At which biaxial strain in the (001) plane does the in-plane stress of CoNi3Si8 (Pmmm) reach 2.88 GPa, within 0.60 GPa? This is answered with PBE calculations in the unnamed plane-wave code. Only the following settings can be run: -2, -1, +1 and +2 %.

We start at +2 % and obtain 5.27 GPa. Current value: too high. Because more stretching needs more tensile stress, the search moves toward +1 %. Result: 2.68 GPa.

Since this lies within the tolerance, the setting is accepted and the search ends. For exactly 2.88 GPa, interpolation between the runs suggests a setting of about +1.08 %.